**Finding a target mean nearest-neighbour distance among crystals that contain bromine**

Which of 11 crystals that contain bromine has a mean nearest-neighbour distance of 3.1060 Å, within 0.0300 Å? We calculate the mean nearest-neighbour distance with MACE-MPA-0+D3(BJ) in MACE 0.3.16, one candidate at a time.

Each candidate comes with a known mean atomic mass, as listed below:

```
candidate            mean atomic mass (u)
Cs2SnPbBr6 (Fm-3m)                  107.1
ZrHfBr6Cl2 (P1)                      82.0
CsPbBr3 (Pnma)                      116.0
Cs2LiLaBr6 (Fm-3m)                   89.1
CdBiS2Br (C2/m)                      93.1
YBr3 (C2/m)                          82.2
ZrHf2TiBr4N4 (Fmm2)                  72.6
NaLiNb2Br12 (Pc)                     73.4
Ti2BrN2Cl (Pmm2)                     39.9
SrPbBr4 (P4/nmm)                    102.4
BaYbPBr (R3m)                       105.3
```

Earlier results for crystals that contain bromine guide the search. In these crystals, the mean nearest-neighbour distance is mostly larger when the mean atomic mass is higher.

1. The search starts with ZrHf2TiBr4N4, whose mean nearest-neighbour distance comes out as 2.2762 Å.
2. The result lies below the target. We therefore turn to CsPbBr3, whose mean atomic mass of 116.0 u is higher, and obtain 3.1190 Å.

That matches the target of 3.1060 Å, and the search stops after two runs.